# A screen of crystals that contain caesium for a chosen formation energy

We screened 11 crystals that contain caesium for a formation energy of -1.123 eV/atom, within 0.080 eV/atom, by calculating one candidate at a time with PBE in VASP 6.6.1. For all candidates, the mean atomic mass was available beforehand and is listed below.

```
candidate    structure  mean atomic mass (u)
CsRb3PbCl6        R-3c                  73.6
Cs2IF             R-3m                 102.9
Cs5Sr2Bi3       I4/mmm                 146.7
CsNaCd8P6         Pmmm                  77.6
CsLaNb2O7       P4/mmm                  51.8
Cs6ZnCdBr10      I-42m                  98.6
Cs6I4O            R-3c                 120.1
CsSnI2Cl          Pmmm                 108.2
CsRbSnI4Br2         Cm                 111.6
CsLiZnF4        P4/mmm                  40.2
CsPbBr2Cl       P4/mmm                 107.1
```

Candidates were chosen according to earlier findings for crystals that contain caesium, in which a higher mean atomic mass mostly accompanied a higher formation energy. For CsLaNb2O7, calculated first, the formation energy came out as -2.882 eV/atom. The value lay below the target, and the search moved to a higher mean atomic mass. The candidate CsRbSnI4Br2, with a mean atomic mass of 111.6 u, gave -1.123 eV/atom. This value fell within the tolerance, so the crystal was accepted and the search was concluded.